We want to find the biaxial strain in the (001) plane at which SnO2 (I4_1/amd) has an electronic permittivity of 3.848, within 0.005. To find it, we use calculations with r2SCAN, carried out in the unnamed code. Calculations are available only at the following settings: -1.2, 0, +1.2 and +2.4 %.

At 0 %, the first calculation gives 3.773.

The value is too low. Since one run cannot tell us in which direction to move, we try a second setting, −1.2 %, and obtain 3.742.

A linear estimate from the last two runs puts the target at about +2.9 %. The nearest setting we can use is +2.4 %, and it gives 3.848.

The search therefore ends after three runs, since the result is within the tolerance.